## Search over biaxial strain in the (001) plane for a target density of Ba3ZrTi2O9 (P4mm)

The density of Ba3ZrTi2O9 (P4mm) should reach 6.133 g/cm³ within 0.010 g/cm³. The biaxial strain in the (001) plane is varied to find the point. Method: PBEsol, program: Quantum ESPRESSO 7.5. The choice is limited to -2, -1, 0, +1 and +2 %. Runs at other settings are not possible.

First setting 0 %. The value comes out as 6.188 g/cm³. The result is too high. From physics, stretching a crystal usually lowers its density. That points to +1 % as the next setting. +1 % gives 6.130 g/cm³. The target was 6.133 g/cm³. This result is within the tolerance. No further runs are needed. By interpolation, the setting for exactly 6.133 g/cm³ is about +0.95 %.